Here is the search for an effective electron mass of 0.163 mₑ, within 0.030 mₑ, among 8 crystals that contain arsenic. The effective electron mass was calculated for one candidate at a time, with mBEEF in VASP. Here are the band gaps of the candidates, as known from previous calculations:

| candidate | band gap (eV) |
|---|---|
| InAsF6 (R-3) | 4.034 |
| SrCa2As2 (P-3m1) | 2.128 |
| MgZnSi2Sb2As2 (C2) | 0.906 |
| CdSiSbAs (I2_12_12_1) | 0.620 |
| NaLi2As (Heusler) | 1.786 |
| TiRhAs (half-Heusler) | 1.066 |
| HfRhAs (half-Heusler) | 0.534 |
| CdSiAs2 (I-42d) | 1.173 |

I chose candidates with one trend in mind: in earlier results for crystals that contain arsenic, those with a larger band gap tend to have a larger effective electron mass.

TiRhAs was calculated first and gave an effective electron mass of 0.605 mₑ.

With the result too high, I turned to HfRhAs, which has a smaller band gap (0.534 eV), and obtained 0.175 mₑ.

So this is the crystal in question, and the search ended after two runs.